At which strain along [001] under uniaxial stress does the band gap of GeSnTeSe (Pmn2_1) reach 0.26 eV, within 0.01 eV? We answer this with rev-vdW-DF2 calculations in VASP. The choice is limited to -1, 0, +1 and +2 %. A run at a setting in between is not possible.

Our first calculation is at 0 %. It yields 0.20 eV. This lies below the target. A second run at −1 % shows the direction. It gives 0.18 eV. The direction was wrong. We turn around and try +1 %. It gives 0.22 eV. The last step went the right way, but not far enough. So we go on to +2 %. It gives 0.26 eV. It is within the tolerance. So four runs were enough to reach the target.